The aim is to identify the strain along [010] under uniaxial stress for which FeNiB2 (Amm2) exhibits a volume per atom of 7.88 Å³ within 0.01 Å³. The calculations employ PET-OMat-S as implemented in UPET 0.3.1. In the present work, only the settings -2.4, -1.2, 0, +1.2 and +2.4 % were accessible to calculation.

At +2.4 %, the first result is 8.04 Å³. The current value is too high. As stretching a crystal usually gives it more volume, the appropriate next setting is +1.2 %, for which the calculation returned 7.99 Å³. From a linear estimate through the last two points, the target is expected near -1.4 %. We therefore run at -1.2 %, the closest available setting, and obtain 7.91 Å³. The straight line through the preceding two runs meets the target at roughly -2.1 %. At the nearest available setting, -2.4 %, the result is 7.88 Å³. The result agrees with the target of 7.88 Å³ within the tolerance, which concludes the search.